Which of the crystals of space group I-4m2 has the band gap I was after

The question is which of 11 crystals of space group I-4m2 has a band gap of 1.92 eV, within 0.08 eV. I calculated the band gap one candidate at a time with rSCAN in VASP 6.6.1. The mean atomic mass is already known for every candidate, as listed below.

| candidate | mean atomic mass (u) |
|---|---|
| AlIn2Sb2P | 88.52 |
| SiPb | 117.64 |
| Ga5Sb4As | 91.06 |
| Sc2InBN4 | 33.95 |
| AlGa2N3 | 34.74 |
| AlGa2Sb3 | 88.62 |
| MgCd4Se5 | 86.88 |
| PdPtSi | 109.86 |
| AlGa2As3 | 65.20 |
| AlGa2P3 | 43.23 |
| GeSb2Te4 | 118.08 |

I chose the next candidate using a trend from earlier results: for crystals of space group I-4m2, a higher mean atomic mass mostly means a smaller band gap.

For MgCd4Se5, my first candidate, the band gap is 1.33 eV.

The value is too low, so AlGa2As3 is tried next for its lower mean atomic mass of 65.20 u. It gives 1.32 eV.

That result for AlGa2As3 goes against the trend, so the mean atomic mass alone doesn't decide it. I continued from this point. To bring the value up, AlGa2N3 is chosen for its lower mean atomic mass (34.74 u). Result: 2.94 eV.

Since the value is too high, the next choice is AlGa2P3, whose mean atomic mass is higher at 43.23 u. The result is 1.90 eV.

This is the one, and the search ends here.